Selecting from crystals of space group R3m by band gap

Among 12 crystals of space group R3m, which one has a band gap of 2.487 eV, within 0.100 eV? To answer this, we calculate the band gap with HSE06 in VASP, one candidate after another. Each structure had first been relaxed with a different method, PBEsol. For every candidate, the mean atomic mass is already known. The table lists it.

| candidate | mean atomic mass (u) |
|---|---|
| AlInCdO4 | 45.5 |
| CaTi2PbO6 | 43.9 |
| Mg4CdTe5 | 84.8 |
| AlIn3Sb2P2 | 84.6 |
| AlGa2In2P5 | 55.1 |
| Ge4SnTe2S3 | 76.1 |
| ScZnInO4 | 41.3 |
| ScFeSb2O6 | 44.0 |
| CdSnSe2 | 97.3 |
| BaHfN2 | 86.0 |
| Mg2SbCl | 51.5 |
| ZnPbTeS | 108.1 |

Earlier results suggest a rule that holds for crystals of space group R3m. Where the mean atomic mass is higher, the band gap is mostly smaller. We follow this rule in choosing candidates.

We begin with AlGa2In2P5. The result is 1.823 eV. The value is too low. A lower mean atomic mass is called for, so CaTi2PbO6 comes next (43.9 u). The result is 3.632 eV. Drawing a straight line through the last two points, we expect the target at a mean atomic mass of roughly 51.0 u. We take Mg2SbCl (51.5 u), the nearest remaining. The result is 1.118 eV. A straight line through the two latest results suggests a mean atomic mass of about 47.4 u. Since AlInCdO4 lies nearest, at 45.5 u, it is calculated next. The value is 2.538 eV. With this result the target is met. The search ends here.